Using Quantum ESPRESSO with PBEsol, several runs were made to find the biaxial strain in the (0001) plane at which Ba3CaNb2O9 (P6_3/mmc) has a minimum direct gap of 3.343 eV, allowing a difference of 0.010 eV. Calculations can only be carried out at the following settings: -2, -1, 0, +1 and +2 %.

A first run is made at 0 %, and it gives 3.224 eV. Because the result is too low and the direction is not yet known, a second run is made at +2 %. This gives 3.088 eV.

From the last two runs, a straight line would reach the target near -1.7 %. Since the nearest available setting is -2 %, the next run uses it and gives 3.340 eV. This is within the tolerance of the target, so the search ends here.

For reference, the runs described so far are summarised below in the order in which they were done.

```
strain (%)  minimum direct gap (eV)
0                             3.224
2                             3.088
-2                            3.340
```